The aim was to find the pressure at which the effective electron mass of ZrHf2TiO8 (Cm) reached 1.141 mₑ, within 0.007 mₑ. This was determined by calculations with r2SCAN in VASP. Only the settings 0, 2, 4 and 8 GPa were accessible to the calculations.

The initial setting was 4 GPa, for which 1.106 mₑ was obtained. This was lower than the target. A single result did not show in which direction to move, so the calculation was repeated at 2 GPa, which gave 1.142 mₑ.

This value satisfied the tolerance set for the target, and the search finished after two runs in total. From interpolation between the results, the value of 1.141 mₑ itself would be obtained at roughly 2.06 GPa.